Target for this search: a Young's modulus of 74.4 GPa, within 6.0 GPa, among 13 crystals of three elements. The candidates are calculated one by one with PET-OMat-S in UPET. Earlier calculations provide the volume per atom for every candidate, as given in the following table.

| candidate | volume per atom (Å³) |
|---|---|
| Co4RuSi10 (C2/m) | 13.20 |
| Mn2HgSi (P4/mmm) | 14.23 |
| MgCuTe2 (P3m1) | 29.74 |
| AlCuPd2 (I4/mmm) | 13.93 |
| CrGaP (P-62m) | 13.22 |
| NbMnSb2 (P-3m1) | 20.96 |
| Pd3IrSi4 (Pm) | 14.92 |
| GeSn4Te5 (R-3m) | 31.64 |
| Ta3Nb3Sb2 (Pmm2) | 18.79 |
| In5As2P3 (I-4m2) | 27.70 |
| CoHSe2 (Cmcm) | 16.78 |
| Mn2Fe5Co (C2/m) | 11.28 |
| NbReSi4 (C2/m) | 13.91 |

Previous results for crystals of three elements point to an opposing tendency, namely that a larger volume per atom mostly accompanies a lower Young's modulus. This informs the choice.

The search began with Pd3IrSi4. Its Young's modulus came out as 175.6 GPa. As the value is too high, the search moved to a larger volume per atom, choosing NbMnSb2 (20.96 Å³). The calculation gave 127.0 GPa. A linear estimate from the last two results placed the target at a volume per atom of about 27.50 Å³. The nearest candidate left was In5As2P3 (27.70 Å³), which gave 73.7 GPa. The result matches the target of 74.4 GPa, so this is the crystal that was looked for. The search took three runs.